## Finding the shear strain between [100] and [001] that gives Al3Ga3AsP5 (P1) the wanted band gap

The task was to determine the shear strain between [100] and [001] that brings the band gap of Al3Ga3AsP5 (P1) to 1.646 eV within 0.010 eV. I used SCAN in GPAW for this. Before these calculations, the structures were relaxed with PBE. Only the settings 0, +1.5, +3 and +4.5 % can be run, and no values in between.

The calculation at 0 %, the first of the series, gave 1.819 eV. With the extreme setting of the first run giving too high a result, every remaining candidate lay on a single side of it. Of these, +3 % was tried next, and the calculation returned 1.651 eV. As this is within the tolerance, no further runs were needed. The search took two runs in total.